## Target in-plane stress of TiTaNbCo9 (P4mm): determination of the biaxial strain in the (001) plane

The biaxial strain in the (001) plane is sought at which TiTaNbCo9 (P4mm) has an in-plane stress of -8.19 GPa within 0.70 GPa. Each run is a PW91 calculation in SIESTA. The choice of setting is restricted to -2, -1, +1 and +2 %.

A first run at -1 % yields -4.18 GPa. So far the value is too high, and more stretching needs more tensile stress. This points to -2 %, which gives -7.83 GPa. This meets the target within the tolerance, and no further runs are needed.